Among 9 crystals of space group P-3m1, I searched for one with a Young's modulus within 6.0 GPa of 172.3 GPa, calculating the candidates one at a time with PET-OMAD-S in UPET.

Earlier calculations give the formation energy of all candidates, as listed below.

\begin{tabular}{lr}
\hline
candidate & formation energy (eV/atom) \\
\hline
ZnPtGe2 & -0.2211 \\
Cd5PbSe6 & -0.4780 \\
Sc3C2I & -0.7883 \\
In6Sb5P & 0.0088 \\
ZrCu2Bi2 & -0.1096 \\
ZnPb2Te2S & -0.3525 \\
Ga3Pt2 & -0.6000 \\
Zr4Al2CN & -0.9682 \\
Hf2AlRu3 & -0.7688 \\
\hline
\end{tabular}

I relied on a trend seen in earlier results for crystals of space group P-3m1: where the formation energy is higher, the Young's modulus mostly falls.

I started with Zr4Al2CN, which gives 203.3 GPa.

Since the result is too high, the next candidate has a higher formation energy. I chose Sc3C2I (-0.7883 eV/atom), which gives 175.9 GPa.

This is the crystal sought, with a value that matches 172.3 GPa within the tolerance.